Which biaxial strain in the (001) plane gives LaAlO3 (cubic perovskite) the density we want?

For LaAlO3 (cubic perovskite), which biaxial strain in the (001) plane gives a density of 6.57 g/cm³, within 0.01 g/cm³? I find out by running PBEsol+D3(BJ) calculations in SIESTA. For this exercise, runs are possible at -0.8, 0, +0.8 and +1.6 % only.

My first run, at +0.8 %, gives 6.64 g/cm³.

With the value too high, I look at what we know: stretching a crystal usually lowers its density. This points me to +1.6 %, and that run gives 6.57 g/cm³. That is within the tolerance, which ends the search.